Exercise: at which biaxial strain in the (001) plane does the maximum zone-centre phonon frequency without LO shift of OsO2 (rutile) reach 704.2 cm⁻¹, within 6.0 cm⁻¹? We answer this with PET-OMAD-S calculations in UPET. Consider only 0, +1, +2 and +3 %, since runs at any other setting are not possible here.

Start with +2 %. The result is 661.1 cm⁻¹. The value is below the target, and a single point gives no direction. We therefore try +3 %, which gives 612.4 cm⁻¹.

Drawing a straight line through the last two results puts the target near +1.1 %. The closest setting available is +1 %. It gives 700.2 cm⁻¹. The tolerance is satisfied, and the search is complete.